To find the biaxial strain in the (111) plane that gives Li2S (antifluorite) a density of 1.627 g/cm³ within 0.007 g/cm³, I ran a series of SevenNet-0 calculations with SevenNet. Only a fixed set of settings could be run, namely -2.4, -1.2, 0, +1.2 and +2.4 %.

My first calculation was made at -2.4 % and gave 1.698 g/cm³. The last result was too high, and because stretching a crystal usually lowers its density, the following run used 0 %. It returned 1.629 g/cm³. With this value inside the tolerance, I ended the search, having made two runs.